### Screening crystals of space group Pm that contain nitrogen by their longitudinal speed of sound

We have 13 crystals of space group Pm that contain nitrogen. We want one with a longitudinal speed of sound of 5.6 km/s, give or take 0.1 km/s. Each candidate is calculated separately with PET-OMAD-S in UPET 0.3.1. We already know the volume per atom for every candidate from earlier calculations. Here they are.

```
candidate    volume per atom (Å³)
TiNb2CN2                     11.1
ZnAl2SnN4                    11.9
In4As2PN                     23.9
AlIn7N8                      14.8
SrCa3Br2N2                   20.8
ZnIn2SnN4                    14.5
TaNbW2C2N2                   10.5
AlIn5Sb4AsN                  28.7
TiTaNbCN2                    11.1
ZnGa2SnN4                    12.4
GaIn3As3N                    23.2
HfSi3GeSnN8                  12.6
Sc2Al3Ga3N8                  11.7
```

Here is a useful pattern from earlier results. Among crystals of space group Pm that contain nitrogen, the longitudinal speed of sound is mostly lower when the volume per atom is larger. This guides the search. We start with TiNb2CN2. The calculation gives 7.9 km/s. The target is lower than this. We move to a crystal with a larger volume per atom. That is SrCa3Br2N2, at 20.8 Å³. The result is 5.1 km/s. This result is too low. So we pick a crystal with a smaller volume per atom. We choose AlIn7N8, whose volume per atom is 14.8 Å³. It gives 5.7 km/s. AlIn7N8 meets the target. Its value is 5.7 km/s. The search took three runs.